The goal is a mean nearest-neighbour distance of 1.747 Å for SiO2 (rutile), give or take 0.002 Å. The question is what biaxial strain in the (100) plane gets there. We use LDA calculations in SIESTA to find out. Runs were possible at a fixed set of settings only. These were -2, -1, 0, +1 and +2 %.

The search begins at 0 %, with a result of 1.757 Å. The current value is too high. Here the physics helps, since stretching a crystal usually moves its atoms apart. The next setting is therefore −1 %. It gives 1.747 Å. This is close enough to the target of 1.747 Å. The search stops after two runs.